Which of the crystals of space group I4/mmm that contain oxygen has the lattice parameter a I want?

Which of 8 crystals of space group I4/mmm that contain oxygen has a lattice parameter a of 3.788 Å, within 0.009 Å? I calculated the lattice parameter a with TM in VASP, one candidate at a time.

Each candidate's mean atomic mass was available before the search:

```
candidate  mean atomic mass (u)
Sr3Ga2O6                  45.30
Zr2N2O                    45.29
Ti2N2O                    27.95
Ca2VO4                    27.87
Sr2VO4                    41.45
Ba2SnO4                   65.34
Hf2N2O                    80.20
VPb2O4                    75.62
```

For crystals of space group I4/mmm that contain oxygen, earlier results show a clear tendency: a higher mean atomic mass mostly comes with a larger lattice parameter a. I let this guide the choice. The search opens with Zr2N2O, whose lattice parameter a turns out to be 4.010 Å. Since the value is too high, I chose Ca2VO4, with a mean atomic mass of 27.87 u, which is lower. The result is 3.730 Å. A linear estimate points to a mean atomic mass of roughly 31.48 u. Among the remaining crystals, Ti2N2O is closest at 27.95 u, and its result is 3.785 Å. With this, the search is over: this crystal is the one I was after.